Choosing the biaxial strain in the (001) plane that gives RbTl5BrCl5 (Pmmm) a wanted mean nearest-neighbour distance

At which biaxial strain in the (001) plane does the mean nearest-neighbour distance of RbTl5BrCl5 (Pmmm) come to 3.2390 Å, within 0.0010 Å? This is answered with calculations in the unnamed code, using PBE. The available settings are limited to -2.4, -1.6, -0.8 and 0 %.

The first setting tried is 0 %. The calculation gives 3.2654 Å. The last value was too high. It is known that stretching a crystal usually moves its atoms apart. We therefore try -1.6 %. With this setting the result is 3.2563 Å.

The direction was right, but the step was too short. We go further, to -2.4 %. This gives 3.2388 Å. With 3.2388 Å at -2.4 %, the target is met. The search took three runs.

All runs from this section appear in the table below. They are given in the order in which they were made.

| strain (%) | mean nearest-neighbour distance (Å) |
|---|---|
| 0 | 3.2654 |
| -1.6 | 3.2563 |
| -2.4 | 3.2388 |